**Finding the biaxial strain in the (0001) plane that gives In2SeS (P-6m2) the wanted volume per atom**

Here we search for the biaxial strain in the (0001) plane at which the volume per atom of In2SeS (P-6m2) equals 28.301 Å³ to within 0.070 Å³, using vdW-DF-C09 in SIESTA. Calculations are only available at the following settings: -2, -1, 0, +1 and +2 %.

The starting point is 0 %, with a result of 27.566 Å³. So far the result is too low. We know that stretching a crystal usually gives it more volume, and that points the search toward +1 %. The run with +1 % gave 27.913 Å³. Following a straight line through the last two runs, the target falls at about +2.1 %. So the next run is at +2 %, the nearest available setting, giving 28.260 Å³. That falls within the tolerance, which finishes the search after three runs.

Below is the full list of runs described so far, in the order in which they were made.

| strain (%) | volume per atom (Å³) |
|---|---|
| 0 | 27.566 |
| 1 | 27.913 |
| 2 | 28.260 |